We are looking for a band gap of 0.56 eV, within 0.04 eV, among 10 crystals that contain tin. The band gap is calculated for one crystal at a time, with optB86b-vdW in VASP.

From earlier calculations we already know the mean nearest-neighbour distance of every candidate:

```
candidate           mean nearest-neighbour distance (Å)
SnAs (zinc blende)                                 2.77
SnPbO3 (P4mm)                                      2.15
Sn2Se3S (Pm)                                       2.68
TiSnS4 (P-3m1)                                     2.51
Si2Sn (P6/mmm)                                     2.66
NiPt2Sn (P4/mmm)                                   2.78
SnSe (Pnma)                                        2.78
SiSn3C4 (P-43m)                                    2.03
ZnSnSe2 (R3m)                                      2.57
Ti4AlMo2Sn (R-3m)                                  2.72
```

Among crystals that contain tin, a larger mean nearest-neighbour distance has mostly gone with a smaller band gap in earlier results, which tells us where to look.

As a first try we take Ti4AlMo2Sn. The calculated band gap is 0.00 eV. Since the result is too low, ZnSnSe2 comes next. Its mean nearest-neighbour distance of 2.57 Å is smaller. The calculation gives 0.56 eV. The result is close enough, so the search can stop here with this crystal.